## Locating a crystal with a chosen net spin moment per atom among crystals of space group Imm2

This protocol describes a search through 8 crystals of space group Imm2 for a net spin moment per atom of 0.778 μB, within 0.030 μB. The candidates are calculated one by one with GPAW at the PBEsol level. We begin from values obtained in earlier calculations. The mean nearest-neighbour distance of each candidate is shown below.

| candidate | mean nearest-neighbour distance (Å) |
|---|---|
| HfTiCrN3 | 2.0922 |
| CrHg2Ge2 | 2.6454 |
| Hf2TiVO8 | 1.9542 |
| SrCaRu2O6 | 2.0495 |
| MnCd2S3 | 2.4240 |
| Al6Co2NiPtRh2 | 2.4963 |
| HfAl2Cu2SnO8 | 1.9646 |
| CrCd2Ge2 | 2.6094 |

To guide the choice, we rely on a trend seen in earlier results for crystals of space group Imm2: where the mean nearest-neighbour distance is larger, the net spin moment per atom is mostly larger as well. We start with Al6Co2NiPtRh2 and obtain a net spin moment per atom of 0.117 μB. The result is below the target. We therefore choose a candidate with a larger mean nearest-neighbour distance, namely CrHg2Ge2 (2.6454 Å), and obtain 0.758 μB. Hence this crystal is the one we set out to find, and the search ends.